# Finding the biaxial strain in the (001) plane that gives CoPb2TeO6 (Fm-3m) a set density

We calculate the density of CoPb2TeO6 (Fm-3m) with PBE in VASP at several values of the biaxial strain in the (001) plane until it equals 8.56 g/cm³ within 0.01 g/cm³. The calculations can be run at 0, +1, +2 and +3 % and at no other setting.

First, at 0 %, the result is 8.78 g/cm³. Value too high. Since stretching a crystal usually lowers its density, next: +2 %, giving 8.66 g/cm³. A linear estimate puts the target at about +3.7 %, so +3 % is next and gives 8.56 g/cm³. The result is close enough to 8.56 g/cm³, so the search is complete after three runs.